This report tracks a search: we vary the pressure for Ta4NbVN6 (P-6) until its lattice parameter a reaches 5.118 Å within 0.003 Å, calculating with PET-OMAD-S in UPET 0.3.1. We restrict the search to 0, 2.5, 5 and 7.5 GPa, since the setup allows runs at these settings only.

We begin with a run at 0 GPa, which gives 5.143 Å. The current value is too high, and pressure usually shortens the lattice parameters. The next run therefore uses 2.5 GPa and returns 5.127 Å. By a linear estimate, the target lies at about 3.9 GPa. The run at 5 GPa, the nearest available setting, gives 5.112 Å. No setting meets the tolerance. The neighbouring settings 2.5 GPa and 5 GPa bracket 5.118 Å, and 5 GPa comes closest with 5.112 Å. Interpolating linearly between them puts the target at about 4.0 GPa.